# Maximum atomic spin moment of MgCo4Ge (P-6m2) as a function of pressure

At which pressure does MgCo4Ge (P-6m2) reach a maximum atomic spin moment of 1.20 μB, within 0.01 μB? Runs with PBE in VASP answer this. The available settings are 0, 5, 10 and 15 GPa, and no others can be run.

The first calculation, at 0 GPa, returns 1.36 μB. Too high on the first run, which already used an extreme setting. The search can only continue on the opposite side. 5 GPa gives 1.26 μB.

A straight line through the last two runs reaches the target near 8.0 GPa. Nearest available setting 10 GPa gives 1.20 μB. This is within tolerance of the target, so the search ends.